Among 9 crystals of space group Imm2, one with a mean nearest-neighbour distance of 2.6017 Å, within 0.0300 Å, is sought. Calculations with PBE in VASP are run one candidate at a time. The table below gives the mean atomic mass of each candidate, which is already known.

| candidate | mean atomic mass (u) |
|---|---|
| Zn3Ge3As4F4 | 56.4 |
| SiSn2 | 88.5 |
| AlB3As2N2 | 29.7 |
| Ga3AsN2 | 52.0 |
| Na2Bi2S3O | 72.0 |
| BaSrSb | 115.6 |
| Al2InSb3 | 89.0 |
| CoNi2Si3Ge3 | 53.2 |
| Si4Ge3Sn3 | 68.6 |

For crystals of space group Imm2, earlier results link the mean atomic mass and the mean nearest-neighbour distance. A higher mean atomic mass mostly means a larger mean nearest-neighbour distance. The choice of candidates follows this rule. Al2InSb3 is the first candidate. It gives 2.7208 Å. The value exceeds the target. SiSn2, whose mean atomic mass is lower at 88.5 u, is calculated next. It gives 2.6637 Å. This is too high, so the next candidate has a lower mean atomic mass: Na2Bi2S3O, with 72.0 u. It gives 2.6204 Å. This crystal meets the target. The search took three runs.